For Si3Ge3N8 (C2), the strain along [100] under uniaxial stress is varied until the minimum direct gap equals 2.634 eV within 0.010 eV. Each run is a PBE calculation in GPAW 26.7.0. The set of permitted settings is 0, +1.2, +2.4 and +3.6 %. Runs outside this set are not possible.

The search starts at +1.2 %, which gives 2.822 eV. The result is above the target. A second run at +3.6 % is needed to see which way to go, and it gives 2.628 eV. The target of 2.634 eV is met within tolerance, and the search stops here.